### Looking among crystals that contain sodium for a set formation energy

A formation energy of −1.20 eV/atom, to within 0.10 eV/atom, is wanted from among 13 crystals that contain sodium. The formation energy is worked out in MACE with MACE-MPA-0, one crystal at a time.

Earlier calculations give the volume per atom of each candidate, as listed below.

| candidate | volume per atom (Å³) |
|---|---|
| NaLi3TiSe4 (P-43m) | 26.5 |
| NaTl (CsCl type) | 29.4 |
| Na3Li5O4 (P-43m) | 10.9 |
| Na2Nb2Te3O3 (R3m) | 21.5 |
| NaSb2 (C2/m) | 32.5 |
| NaScZr2O6 (Amm2) | 14.6 |
| NaLaGe2O6 (I-42m) | 11.1 |
| Na2Sb2SeO3 (Imm2) | 20.2 |
| NaLaPb2O6 (P4/mmm) | 15.3 |
| Na2CdSnO4 (P-6m2) | 15.4 |
| NaZr2BiO6 (Fm-3m) | 14.4 |
| NaSrTa2O6 (Cmmm) | 13.0 |
| Na2Li2TeO (R3m) | 20.0 |

Earlier results suggest a rule for crystals that contain sodium. Those with a larger volume per atom mostly show a higher formation energy, and the next candidate is picked accordingly.

1. Starting with NaScZr2O6, the result is −3.11 eV/atom.
2. Since the value is too low, NaTl is chosen for its larger volume per atom of 29.4 Å³. Its result is −0.11 eV/atom.
3. That is too high, so next comes a crystal with a smaller volume per atom: Na2Nb2Te3O3, at 21.5 Å³. It gives −1.32 eV/atom.
4. The result falls short. Choosing a larger volume per atom leads to NaLi3TiSe4 (26.5 Å³), which gives −1.22 eV/atom.

This crystal is the one sought. The search is complete after four runs.